**A crystal with a chosen band gap among crystals that contain yttrium**

Among 11 crystals that contain yttrium, one with a band gap of 3.97 eV is sought. The tolerance is 0.20 eV. Candidates are calculated one after the other with RPBE in VASP. The geometries were not relaxed in these runs. They had been relaxed with PBE before.

For all candidates, the mean atomic mass is known in advance. The values follow.

| candidate | structure | mean atomic mass (u) |
|---|---|---|
| YAlIn2N4 | Cm | 50.2 |
| YSc2Ga2N5 | R3m | 38.8 |
| Y2TiNiO6 | P2_1/c | 38.0 |
| YSc3AlN5 | R3m | 32.1 |
| YFe2 | cubic Laves | 66.9 |
| YGa2Pt2 | I4/mmm | 123.7 |
| YAl6GaO12 | P1 | 25.6 |
| YScInN3 | Cmcm | 48.5 |
| Y2Si2O7 | P2_1/c | 31.5 |
| YNiO3 | Pnma | 39.1 |
| YSc3GaN5 | R3m | 36.4 |

Earlier results cover crystals that contain yttrium. In them, a smaller band gap usually accompanies a higher mean atomic mass. That trend guides which candidate comes next. First candidate: YGa2Pt2. The calculation gives 0.00 eV. That is too low. The next candidate has a lower mean atomic mass. It is YFe2, with a mean atomic mass of 66.9 u. It gives 0.00 eV. Too low. The next pick is YAl6GaO12, whose mean atomic mass is lower, at 25.6 u. The result is 3.84 eV. It matches the target of 3.97 eV. The search stops after three runs.